# Tuning the electron affinity of Ga2InN3 (Imm2) through the thickness of a film with (010) faces

The aim is to find the thickness of a film with (010) faces that brings the electron affinity of Ga2InN3 (Imm2) to 5.097 eV within 0.020 eV. We calculate this with PBE in Quantum ESPRESSO. We compute this quantity only at 5, 10, 15 and 20 Å.

The search begins at 10 Å, which yields 4.963 eV. This lies below the target, and one point cannot show how the value changes, so a second run follows at 5 Å. It gives 4.787 eV. The value departs further from the target, so the next run lies on the opposite side, at 20 Å. It yields 5.091 eV. The result meets the tolerance, and no further runs are needed.